At which biaxial strain in the (0001) plane does the minimum direct gap of GaAlN2 (P3m1) come to 4.13 eV, within 0.01 eV? This is answered with G0W0@LDA in ABINIT 10.8.3. Before these calculations, the structures were relaxed with PBE. Runs are available only at -2.4, -1.6, -0.8 and 0 %.

The first setting is -2.4 %. It gives 4.27 eV. Too high a result at the end of the range leaves only one direction open. The first run gave such a result. The next run therefore uses -0.8 %. It yields 4.19 eV. A linear estimate from the last two runs puts the target near +0.40 %. The closest available setting is 0 %, which gives 4.13 eV. The result is close enough to the target. The search took three runs.